The task is to find the biaxial strain in the (010) plane at which the strain normal to the plane of ReMo3S8 (Imm2) reaches -0.6 %, within 0.1 %. This is answered by calculations with rev-vdW-DF2 in VASP. Calculations can be carried out only at the following settings: -2, -1, +1 and +2 %.

A first run is made at -1 %. It gives 0.5 %.

It is known that a crystal that is stretched in a plane usually gets thinner across it. As the value so far is too high, the next setting lies on the side this indicates, and the run at +1 % gives -0.6 %. This result is acceptable within the tolerance, which ends the search.